The task: find the strain along [001] under uniaxial stress at which SnPb4Te4Se (Imm2) has a density of 7.435 g/cm³, give or take 0.006 g/cm³. Calculations with PET-OMat-S, run in UPET, will answer it. Keep in mind that runs can only be done at the following settings: -1.2, 0, +1.2 and +2.4 %.

Our first try is at 0 %, and it gives 7.521 g/cm³. So far the value is too high. Since stretching a crystal usually lowers its density, the next setting should lie on the side this points to, so we try +2.4 %. It gives 7.433 g/cm³. Here the result matches the target of 7.435 g/cm³ within the tolerance, and the search ends.